Target mean nearest-neighbour distance for Ni3Ge (Cu3Au type): search over strain along [111] under uniaxial stress

The strain along [111] under uniaxial stress is sought at which Ni3Ge (Cu3Au type) has a mean nearest-neighbour distance of 2.4824 Å, to within 0.0007 Å. The mean nearest-neighbour distance is calculated with PBEsol using the unnamed plane-wave code. Calculations are available only at the following settings: 0, +0.8, +1.6 and +2.4 %.

The search starts at 0 %, with a result of 2.4925 Å. The first run used the extreme setting at one end of the available range, and its value was already too high. Only settings on one side of it could therefore bring the value down, and the next run used +1.6 %, which gave 2.4825 Å. This lies within the tolerance of the target value, and the search ends here.